### Crystals that contain zinc: looking for a chosen volume per atom

Among 12 crystals that contain zinc, we want one whose volume per atom comes to 19.386 Å³, within 0.600 Å³. Calculations run one candidate at a time with r2SCAN+D3(BJ) in VASP. The mean atomic mass of each candidate is known beforehand and is shown below.

```
candidate           mean atomic mass (u)
ZnGeH6 (R-3)                       18.01
MgZnO2 (P-6m2)                     30.42
ZnGeN2 (P-6m2)                     41.51
ZnSn5O6 (Pm)                       62.91
MgZnO2 (R-3m)                      30.42
ZnTe (zinc blende)                 96.49
Zn3Bi2S2Cl8 (C2/m)                 64.12
ZnGeN2 (P3m1)                      41.51
ZnHgSe2 (P-4m2)                   105.98
Mg5ZnO6 (P31m)                     23.57
ZnSe (zinc blende)                 72.18
HfZnGa2O6 (P-6m2)                  47.93
```

For crystals that contain zinc, earlier calculations suggest that the mean atomic mass and the volume per atom tend to rise together: a higher mean atomic mass mostly means a larger volume per atom. That guides which candidate to try.

1. The search begins with ZnTe. Its volume per atom is 28.058 Å³.
2. The result is too high, so the next mean atomic mass should be lower. Zn3Bi2S2Cl8 has 64.12 u. It gives 23.634 Å³.
3. The value lies above the target, and HfZnGa2O6, whose mean atomic mass of 47.93 u is lower, is tried next. The result is 11.455 Å³.
4. From a straight line through the last two results, the target lies at a mean atomic mass of about 58.47 u. The best match left is ZnSn5O6, with 62.91 u, and it gives 17.238 Å³.

The search stops here without a match. Going by the results so far and the rule that guided the search, the crystal we are after should have a mean atomic mass between 62.91 u and 64.12 u, but none of the candidates not yet tried falls in that range. The closest result came from ZnSn5O6, at 17.238 Å³. This took four runs in total.